For AlRu (CsCl type), we search for the pressure at which the Poisson's ratio equals 0.278 within 0.001. All runs use PBEsol in Quantum ESPRESSO. The set of possible settings consists of 0, 3, 6 and 12 GPa and nothing in between.

The search begins at 0 GPa, which gives 0.275.

Since the first run sits at the end of the range and falls short, the next step goes the only way left. We try 6 GPa and obtain 0.281.

The linear estimate from the last two runs points to about 3.0 GPa. We run at 3 GPa, the closest available setting, and obtain 0.278.

This matches the target 0.278 within the tolerance, so no further run is needed. The search uses three runs.